At which strain along [0001] under uniaxial stress does the c-axis Drude plasma energy of PdTe (NiAs type) come to 7.218 eV, within 0.020 eV? Calculations with PBEsol, carried out in the unnamed plane-wave code, are used to answer this. A run may be performed at each of the settings -3.6, -2.4, -1.2 and 0 %, but at no other setting.

The initial calculation at -1.2 % yields 7.047 eV.
The result lies below the target, and one run alone does not indicate the direction of change. A second run at -2.4 % gives 7.098 eV.
The result moved toward the target without reaching it, so -3.6 %, further on, is tried next. The result is 7.213 eV.
This lies within the tolerance of the target value, and no further runs are needed.